Which of 9 single layers has an electron affinity of 4.0 eV, within 0.1 eV? The electron affinity is calculated for one candidate at a time with HSE06@PBE in GPAW. Before these calculations, the structures were relaxed with PBE.

The band gap of each candidate is known from earlier calculations and is listed below.

<table>
<tr><th>candidate</th><th>band gap (eV)</th></tr>
<tr><td>Si4Sn2As3P3</td><td>2.238</td></tr>
<tr><td>WO2</td><td>2.155</td></tr>
<tr><td>Ga3SeS2</td><td>2.976</td></tr>
<tr><td>Bi2Sb2Se5S</td><td>1.061</td></tr>
<tr><td>GaGeBiSe4</td><td>0.995</td></tr>
<tr><td>BaCaBi2S4F2</td><td>1.393</td></tr>
<tr><td>LaBiI6</td><td>4.304</td></tr>
<tr><td>MgZnCl4</td><td>5.982</td></tr>
<tr><td>SnSb2Te4</td><td>0.846</td></tr>
</table>

In earlier results for single layers, those with a larger band gap have mostly shown a smaller electron affinity. The search makes use of this. WO2 is taken first. Its electron affinity is 4.6 eV. With the result above the target, LaBiI6 follows, having a band gap of 4.304 eV, which is larger. Its result is 3.0 eV. From the last two results, a linear estimate suggests a band gap of about 2.961 eV. The remaining candidate nearest to this is Ga3SeS2 (2.976 eV), giving 3.4 eV. The value lies below the target, so Si4Sn2As3P3, whose band gap of 2.238 eV is smaller, is calculated next, giving 3.6 eV. Outcome: no match found. The results gathered, taken together with the rule that steered the search, place the band gap of the wanted crystal between 2.155 eV and 2.238 eV. No remaining candidate has a band gap in that interval. Closest result: Si4Sn2As3P3, with 3.6 eV.